Calculations with PBE in SIESTA are used to search 13 crystals that contain nickel for one with a formation energy of -0.337 eV/atom, within 0.030 eV/atom. Only one candidate is calculated at a time.

For all candidates, the mean atomic mass is known in advance. The values are as follows.

| candidate | mean atomic mass (u) |
|---|---|
| CoNiRuSi6 (I4mm) | 43 |
| Ni3Ag3Sn2 (Pmm2) | 92 |
| CoNiPdRuSi8 (Cm) | 46 |
| In3Co2Ni (P-3m1) | 87 |
| MnFeNi6 (P4/mmm) | 58 |
| Ni4PdPt3Si8 (Pm) | 72 |
| Co4NiSi10 (I4/m) | 38 |
| MnNi5Pt6 (P4/mmm) | 127 |
| Ni2CuIr3 (P3m1) | 126 |
| HfNiRuSi2 (I-4m2) | 79 |
| Ni2Pt (CdI2 type) | 104 |
| NiPdSi2 (Pm) | 55 |
| AlCoNi (P3m1) | 48 |

The selection is guided by earlier results for crystals that contain nickel, in which a higher mean atomic mass mostly accompanies a higher formation energy. For AlCoNi, taken first, the formation energy comes out as -0.150 eV/atom. This is too high, so a crystal with a lower mean atomic mass is taken next: Co4NiSi10, whose mean atomic mass is 38 u. It gives -0.420 eV/atom. If the last two results are joined by a straight line, the target corresponds to a mean atomic mass of roughly 41 u. Among those not yet calculated, CoNiRuSi6 (43 u) is nearest, and the result is -0.337 eV/atom. Since the target of -0.337 eV/atom is met within the tolerance, this crystal is taken as the answer.